### Finding the thickness of a film with (100) faces that gives WO2 (rutile) the wanted surface energy

The aim is to locate the thickness of a film with (100) faces for which WO2 (rutile) has a surface energy of 1.55 J/m², accurate to 0.01 J/m², and VASP calculations at the PBE level serve this purpose. Because runs can be performed only at 5, 7.5, 10 and 12.5 Å, the discussion that follows is confined to these settings.

The search begins at 5 Å, where the result is 1.72 J/m².

A value that is too high at the very end of the range leaves only the settings on one side to be tried, and the search accordingly moved to 10 Å, where the result was 1.55 J/m². Since this meets the target of 1.55 J/m² within the tolerance, the search ended here, having required two runs in all.